**Search for a target density among crystals that contain vanadium**

The question is which of 14 crystals that contain vanadium has a density of 4.004 g/cm³, within 0.200 g/cm³. The density is calculated with PET-OMat-S in UPET 0.3.1, one candidate at a time. For all candidates, the mean atomic mass is known beforehand, as shown below.

| candidate | mean atomic mass (u) |
|---|---|
| TaNbVN3 (P-6) | 61.14 |
| Ti2VCN2 (P3m1) | 31.12 |
| VAl2SbO8 (P3m1) | 29.55 |
| HfV2O6 (C2) | 41.82 |
| NbV3Se8 (C2/m) | 73.12 |
| VCo4Ge (Pmc2_1) | 59.88 |
| Hf2VN3 (P2_1/m) | 74.99 |
| VCrMo4N6 (P3m1) | 47.56 |
| VGeO4 (I4_1md) | 31.26 |
| TiVGe (P4/nmm) | 57.15 |
| VZnNi (Imm2) | 58.34 |
| ScVB2 (P2_1/m) | 29.38 |
| HfTiV2O8 (P2) | 38.02 |
| Ti2V2NiSi3 (Pm) | 42.57 |

The choice was guided by earlier results for crystals that contain vanadium, in which a higher mean atomic mass usually accompanied a higher density. The search begins with VAl2SbO8, which gives 2.143 g/cm³. The result lies below the target, and the search moves to a higher mean atomic mass. For HfV2O6 (41.82 u) the calculation yields 3.432 g/cm³. From the last two results, a linear estimate points to a mean atomic mass of about 47.26 u. Among the crystals not yet calculated, VCrMo4N6 lies nearest, at 47.56 u, and gives 8.252 g/cm³. A straight line through the last two results puts the target at a mean atomic mass of about 42.50 u. Of the remaining candidates, Ti2V2NiSi3 comes closest with 42.57 u, and it gives 5.083 g/cm³. The search ended without a match. Taken together, the results and the rule that guided the search place the sought crystal at a mean atomic mass between 41.82 u and 42.57 u, yet none of the remaining candidates falls within that interval. The closest value obtained was that of HfV2O6, at 3.432 g/cm³.